Among 13 crystals of space group P4/mmm that contain oxygen, we look for a density of 4.7 g/cm³, within 0.1 g/cm³. Calculations with PBEsol in GPAW 26.7.0 handle one candidate at a time.

The following table lists the known mean atomic mass of each candidate:

| candidate | mean atomic mass (u) |
|---|---|
| La2TiRuO6 | 52.3 |
| La2CdGeO6 | 55.9 |
| KSn2BiO6 | 58.1 |
| SbO2F | 43.2 |
| MgFeO2 | 28.0 |
| HfTiO4 | 48.4 |
| CsNaTa2O6 | 61.4 |
| LaYTi2O6 | 42.0 |
| Sr2TiBiO6 | 52.8 |
| SrCuO2 | 45.8 |
| Lu2MgTiO6 | 51.8 |
| ZrHfGe2O6 | 51.1 |
| Sr2NbAlO6 | 39.1 |

Earlier results for crystals of space group P4/mmm that contain oxygen show a pattern. Those with a higher mean atomic mass mostly have a higher density. That helps steer the search.

First up is HfTiO4, with a result of 8.1 g/cm³. This is above the target. A candidate with a lower mean atomic mass should help, and Sr2NbAlO6 has one, at 39.1 u. Its result is 5.5 g/cm³. The result is too high. The next pick is MgFeO2, with a lower mean atomic mass of 28.0 u. It returns 4.7 g/cm³. It lies within the tolerance, so this is the crystal that was sought. The search took three runs.